### Finding the strain along [11-20] under uniaxial stress that gives GaN (wurtzite) a set volume per atom

Search over strain along [11-20] under uniaxial stress for GaN (wurtzite): the volume per atom should come to 11.768 Å³ within 0.006 Å³. Calculations: PBE, VASP 6.6.1. Calculations can be done at -1, -0.5, 0, +0.5 and +1 % only.

Initial setting +1 % gives 11.828 Å³. So far the result is too high. Because stretching a crystal usually gives it more volume, the search moves to +0.5 %. The result there is 11.797 Å³. From a linear estimate, the target lies at about +0.03 %. Running the nearest setting, 0 %: 11.765 Å³. This meets the target: 0 %, with 11.765 Å³.